Goal: a uniaxial stress of -2.25 GPa (within 0.30 GPa) for Zr6FeTe2 (P-62m), to be reached by adjusting the strain along [1-100] under uniaxial stress. All runs used PET-OMat-S in UPET 0.3.1. We could run the calculations at -3, -1.5, +1.5 and +3 %, and at no other settings.

The series began at -3 %, with a result of -3.11 GPa. Since the value was too low and more stretching needs more tensile stress, the setting was moved to +1.5 %. That run gave 1.74 GPa.

The last two results, joined by a straight line, put the target near -2.2 %. The next run was at -1.5 %, the closest available, and gave -1.44 GPa. Between the neighbouring settings -3 % and -1.5 % the result crossed the target, -2.25 GPa, but neither run landed within the tolerance. Best result: -1.5 %, giving -1.44 GPa. A straight-line estimate placed the target near -2.2 %.